## Finding a crystal with a set band gap among crystals of three elements

To find the crystal among 9 crystals of three elements whose band gap is 5.72 eV, within 0.20 eV, the candidates were calculated one by one with VASP at the HSE03 level. These calculations start from crystal structures which had been relaxed with PBEsol beforehand. Each candidate is listed below together with its mean atomic mass, which was known in advance.

| candidate | structure | mean atomic mass (u) |
|---|---|---|
| LaScO3 | Pnma | 46.4 |
| ZrPtGe | half-Heusler | 119.6 |
| Ga2InP3 | I-4m2 | 57.9 |
| Mg5ZnO6 | P-3m1 | 23.6 |
| TiGeO4 | P6_3mc | 30.7 |
| InAuSb2 | P3m1 | 138.8 |
| ScAl3O6 | R-3 | 22.2 |
| HgZnTe2 | P-4m2 | 130.3 |
| Zn3Cd2Te5 | R3m | 105.9 |

For crystals of three elements, earlier results indicate that a higher mean atomic mass usually goes together with a smaller band gap. This helped in deciding which candidate to try.

Starting with ZrPtGe, the band gap comes out as 1.46 eV.

This is too low, so the next candidate should have a lower mean atomic mass: LaScO3, with a mean atomic mass of 46.4 u, which gives 5.61 eV.

As this falls within the allowed deviation from 5.72 eV, this crystal is the one that was sought, and the search stopped here.